The question here is what biaxial strain in the (001) plane brings the mean nearest-neighbour distance of CdZnS2 (P-4m2) to 2.381 Å, to within 0.001 Å. Calculations with SCAN in GPAW answer it. The settings we could run are -2.4, -1.2, 0, +1.2 and +2.4 %. Nothing in between was computed.

First run at +1.2 %: 2.395 Å. Stretching a crystal usually moves its atoms apart. Given that the value is too high, 0 % is the sensible next setting, and it gives 2.388 Å. A straight line through the last two runs reaches the target at about -1.2 %. The nearest available setting is -1.2 %, which gives 2.381 Å. Close enough to the target of 2.381 Å. Done after three runs.

Here are all the runs described above, in the order they were made.

<table>
<tr><th>strain (%)</th><th>mean nearest-neighbour distance (Å)</th></tr>
<tr><td>1.2</td><td>2.395</td></tr>
<tr><td>0</td><td>2.388</td></tr>
<tr><td>-1.2</td><td>2.381</td></tr>
</table>